To find which of 12 crystals of space group R-3m reaches a minimum direct gap of 4.2 eV (within 0.1 eV), candidates were run one by one with r2SCAN+rVV10 in the unnamed code.

Each candidate's mean atomic mass is available beforehand, as listed here.

```
candidate    mean atomic mass (u)
Cs2Sn2O3                    78.75
Mg3ZnO4                     25.29
MgSc2Se4                    61.44
PbBi2Te4                   162.22
Cs2Ge2O3                    65.58
GeSb2Te4                   118.08
Sc2GeTe4                    96.13
PbAs2Te2Se2                110.03
GaAgO2                      52.40
ZrS2                        51.78
InCuO2                      52.59
Sc2PbTe4                   115.36
```

As earlier results for crystals of space group R-3m show, a higher mean atomic mass usually means a smaller minimum direct gap. Candidates are chosen with this in mind. First up is Cs2Sn2O3, at 1.1 eV. That is too low, so a crystal with a lower mean atomic mass is next: Mg3ZnO4, with a mean atomic mass of 25.29 u. It gives 4.2 eV. Target of 4.2 eV met. This crystal is the one the search was after.